Calculations with r2SCAN in the unnamed plane-wave code are performed on one candidate at a time to find which of 13 crystals of space group P-6m2 has a density of 5.869 g/cm³, within 0.300 g/cm³.

The mean atomic mass is already known for each candidate and is listed in the following table.

| candidate | mean atomic mass (u) |
|---|---|
| GaRu3Ge2 | 86.4 |
| Ta2VN3 | 75.8 |
| ScCu2N2Cl | 39.3 |
| Al2InCuO4 | 37.0 |
| NbWC2 | 75.2 |
| In2CdSnO6 | 55.7 |
| Cu3Ag3Sn2 | 94.0 |
| Nb4Se3S | 80.1 |
| AlGaIn2Se6 | 80.0 |
| Sc2ZnPbO6 | 45.8 |
| Al2GaInO6 | 33.5 |
| YMg | 56.6 |
| ZrNbRuC | 74.3 |

The choice of candidates was guided by earlier results for crystals of space group P-6m2, according to which those with a higher mean atomic mass mostly show a higher density. The first crystal examined is In2CdSnO6, and its density is 6.721 g/cm³. This result is too high, so a crystal with a lower mean atomic mass is taken next: Sc2ZnPbO6, with a mean atomic mass of 45.8 u. It gives 6.049 g/cm³. This crystal is therefore the one that was sought, and the search was concluded after two runs.